# Searching crystals that contain silver for a target Debye temperature

Which of 11 crystals that contain silver has a Debye temperature of 236 K, within 6 K? Each candidate is calculated in turn. The calculations use PET-OMat-S in UPET.

Earlier calculations give the volume per atom of each candidate. The table lists them.

```
candidate           volume per atom (Å³)
CoCuAg2 (R3m)                       14.7
Al2CuAg (R3m)                       15.5
CuAgHgGeSe4 (Aem2)                  25.9
AlCuAg2 (P3m1)                      15.8
In3Cu3AgSn (Pmm2)                   19.3
Ag4TeSe3S2 (Cm)                     21.3
Cu4AgRh (Cm)                        13.3
CuAgAuSn (Pmmm)                     17.9
CdAg2SnTe3S (Cc)                    32.2
NiAgIr2 (P4/mmm)                    14.3
CrAgS2 (R3m)                        18.5
```

The candidates are crystals that contain silver. For such crystals that contain silver, earlier results link a larger volume per atom with a lower Debye temperature in most cases. The choice relies on this link.

1. CdAg2SnTe3S is calculated first. Its Debye temperature is 159 K.
2. The result is too low. Next comes CuAgHgGeSe4, with a smaller volume per atom of 25.9 Å³. Its value is 182 K.
3. The result is below the target. So a crystal with a smaller volume per atom comes next: In3Cu3AgSn, at 19.3 Å³. It yields 198 K.
4. That is too low. The next candidate has a smaller volume per atom. It is AlCuAg2, with a volume per atom of 15.8 Å³. It gives 232 K.

The match is found. The search ends here, after four runs.